Among 9 crystals that contain selenium, we looked for one with a formation energy of -0.5523 eV/atom, within 0.0200 eV/atom. The formation energy was calculated with PET-OMAD-S in UPET 0.3.1, candidate by candidate.

We already had the mean atomic mass of all candidates. Here it is.

| candidate | structure | mean atomic mass (u) |
|---|---|---|
| Cu3BiSe4 | C2/m | 89 |
| Al2Ga2Se3S3 | Cm | 53 |
| Tl3AsSe3 | R3m | 132 |
| LiAsSe2 | Cc | 60 |
| Zn2SeS | I-42d | 60 |
| ZnCu2SiSe4 | I-42m | 67 |
| SnPb3Te2Se2 | Pm | 144 |
| Na2BiSbSeS3 | Pmm2 | 69 |
| TiSn3Se4S4 | Cm | 71 |

Among crystals that contain selenium, a higher mean atomic mass had mostly gone with a higher formation energy in earlier results. We used this to choose.

A first calculation on Cu3BiSe4 gave a formation energy of -0.1248 eV/atom. The result was above the target. We chose Al2Ga2Se3S3, whose mean atomic mass was lower at 53 u. It gave -0.7288 eV/atom. A straight line through the last two results put the target at a mean atomic mass of about 64 u. Of the crystals left, ZnCu2SiSe4 came nearest, with 67 u. It gave -0.3856 eV/atom. Too high. The next candidate needed a lower mean atomic mass. LiAsSe2 had 60 u and gave -0.5571 eV/atom. This crystal met the target of -0.5523 eV/atom. The search ended.